Question: what biaxial strain in the (001) plane gives Ge2SiN4 (P2_1/m) a density of 4.69 g/cm³, within 0.01 g/cm³? The runs below use PBEsol as implemented in VASP. Runs are available at -1.5, -0.75, 0, +0.75 and +1.5 % and at no other settings.

I start at 0 % and obtain 4.65 g/cm³. My current result is too low, and stretching a crystal usually lowers its density. I therefore chose -1.5 % and obtained 4.74 g/cm³. From a straight line through the last two points, the target lies at roughly -0.67 %. I use -0.75 % and get 4.69 g/cm³. It matches the target of 4.69 g/cm³ within the tolerance. Search complete.